Goal: a minimum direct gap of 3.554 eV for BaS (rock salt), within 0.005 eV, by choosing the pressure. Method: G0W0@PBE, run in ABINIT. Before these calculations, all structures had been relaxed with PBEsol. Only the settings 0, 0.5, 1 and 1.5 GPa are open to us.

First run: at 0 GPa, the result is 3.622 eV. The first run used an extreme setting. Its value is too high. Only settings on one side remain. The next run uses 0.5 GPa. It gives 3.600 eV.

A straight line through the last two runs reaches the target at about 1.55 GPa. The nearest available setting is 1.5 GPa. It gives 3.530 eV. The last two runs define a straight line. That line hits the target at roughly 1.16 GPa. The run at 1 GPa, the nearest setting, gives 3.557 eV. The target was 3.554 eV. This result lies within the tolerance, so we stop after four runs.